Searching crystals that contain palladium for a target Young's modulus

The candidates are 11 crystals that contain palladium, and the target is a Young's modulus of 28.2 GPa, within 7.0 GPa. Calculations with PET-OMat-S in UPET treat them one at a time. Earlier calculations provide the volume per atom of all candidates, as summarized below.

```
candidate     structure  volume per atom (Å³)
AlIn3Pd2           Cmmm                21.376
PdPt2IrSi4           Pm                15.014
MnFeCo3Pd3         R-3m                13.178
ScTaPd2Pb2          R3m                21.984
Pd3Sn7            Im-3m                23.309
Al4CuPd          P4/mmm                16.968
CuAg3Pd2Sn2          Pm                17.453
Fe3Pd             P-6m2                11.588
CoNi6Pd          P4/mmm                11.398
Co2Ni2PdSi10       Imm2                13.581
PdWGe2             P2_1                15.820
```

The choice is guided by earlier results for crystals that contain palladium: in these, a larger volume per atom mostly comes with a lower Young's modulus.

Calculation starts with CuAg3Pd2Sn2, whose Young's modulus comes out at 56.0 GPa. The next candidate, AlIn3Pd2, has a larger volume per atom of 21.376 Å³, chosen because the last result was too high. Its result is 47.3 GPa. This is too high, so a crystal with a larger volume per atom is next: ScTaPd2Pb2, with 21.984 Å³. It gives 102.4 GPa. Against the rule of thumb, the value for ScTaPd2Pb2 is further from the target than before. The volume per atom is therefore not all that counts, and further candidates follow. A value that is too high calls for a larger volume per atom, so Pd3Sn7, whose volume per atom is 23.309 Å³, is calculated next, giving 25.5 GPa. This is the crystal sought, and the search ends.